## Screening crystals of the CdI2 type for a target lattice parameter a

This search covers 13 crystals of the CdI2 type. We seek a lattice parameter a of 4.227 Å within 0.040 Å. Each candidate is calculated in turn with SevenNet-l3i5+D3(BJ) in SevenNet. The known mean atomic masses of the candidates are as follows.

| candidate | mean atomic mass (u) |
|---|---|
| SnSe2 | 92.22 |
| CdI2 | 122.07 |
| ZrS2 | 51.78 |
| HfS2 | 80.87 |
| PtS2 | 86.40 |
| HfSe2 | 112.14 |
| MgCl2 | 31.74 |
| SnS2 | 60.94 |
| PtO2 | 75.69 |
| PbI2 | 153.67 |
| SnO2 | 50.24 |
| HfO2 | 70.16 |
| ZrSe2 | 83.06 |

The choice follows a trend from earlier results for crystals of the CdI2 type: where the mean atomic mass is higher, the lattice parameter a is mostly larger.

1. For HfO2, the first candidate, the lattice parameter a is 3.227 Å.
2. Since the value is too low, we try PbI2. Its mean atomic mass of 153.67 u is higher. The result is 4.561 Å.
3. A linear estimate from the last two results points to a mean atomic mass near 132.76 u. The closest remaining candidate is CdI2 (122.07 u). Its result is 4.245 Å.

It meets the target within the tolerance. The search ends after three runs.